At which biaxial strain in the (0001) plane does the in-plane stress of V3Sb2 (R-3m) reach 2.864 GPa, within 0.600 GPa? We answer this with calculations using r2SCAN in VASP. Runs are available at -2, -1, +1 and +2 % and at no other settings.

A first calculation at +2 % yields 5.032 GPa. The value so far is too high. We know that more stretching needs more tensile stress, so the next setting to try is +1 %. It gives 2.728 GPa. With 2.728 GPa at +1 %, the target is met, and the search is done after two runs. If we interpolate between our runs, the setting that gives exactly 2.864 GPa is about +1.06 %.